## The share of Sc replaced by Al at which ScIr (CsCl type) reaches a target lattice parameter a

For ScIr (CsCl type), we search for the share of Sc replaced by Al that gives a lattice parameter a of 3.09 Å within 0.01 Å. The calculations use PET-OMAD-S in UPET 0.3.1. The available settings are 0, 25, 50, 75 and 100 %, and no others.

The first run, at 25 %, gives 3.14 Å.

The value is too high. With only one run we cannot tell the direction, so we try 50 % as well and obtain 3.09 Å.

The value falls within the tolerance, and the search concludes here.